### Which biaxial strain in the (0001) plane gives the wanted mean nearest-neighbour distance for Pb2TeSe (R-3m)

At which biaxial strain in the (0001) plane does the mean nearest-neighbour distance of Pb2TeSe (R-3m) equal 3.0452 Å, within 0.0020 Å? Calculations with LDA in CP2K settle it. Settings are fixed in advance. They are -1, 0, +1 and +2 %, and runs are possible at these only.

The search starts at 0 %. The result is 3.0555 Å.

The value so far is too high. It is known that stretching a crystal usually moves its atoms apart. The next setting is therefore -1 %. It gives 3.0455 Å.

The target is met. The search ends here, after two runs.